At which strain along [0001] under uniaxial stress does the transverse strain of ScAl2GaO6 (P-3m1) come to -0.7 %, to within 0.1 %? This is answered here by PET-OMat-S calculations using UPET. No settings other than -3, -1.5, +1.5 and +3 % are available for runs.

The search is begun at +1.5 %, where -0.4 % is found. Because a crystal that is stretched in one direction usually shrinks across it, a value that is too high indicates on which side the search should continue. Accordingly, +3 % is tried next, and -0.7 % is obtained. The target of -0.7 % is thus reached within the tolerance, and the search ends here.